### Finding a crystal with a given density among crystals of two elements

Using PW91 in VASP 6.6.1, we look through 10 crystals of two elements one by one for a density of 9.35 g/cm³, within 0.20 g/cm³.

The following table lists the candidates together with their mean atomic mass, known beforehand.

| candidate | structure | mean atomic mass (u) |
|---|---|---|
| CdTe | zinc blende | 120.00 |
| GaP | zinc blende | 50.35 |
| TiO | P4/mmm | 31.93 |
| CdO | rock salt | 64.20 |
| HgS | zinc blende | 116.33 |
| TaF3 | ReO3 type | 59.49 |
| GaSb | zinc blende | 95.74 |
| ZnS | wurtzite | 48.72 |
| CuPt | P4/nmm | 129.31 |
| In2Au | antifluorite | 142.20 |

For crystals of two elements, previous results suggest that the density is usually higher when the mean atomic mass is higher. This steers the search.

We start with GaSb, which gives 5.30 g/cm³. The value falls short of the target, which points to a higher mean atomic mass. The next candidate is In2Au, with 142.20 u, giving 9.37 g/cm³. This is the crystal in question, found after two runs.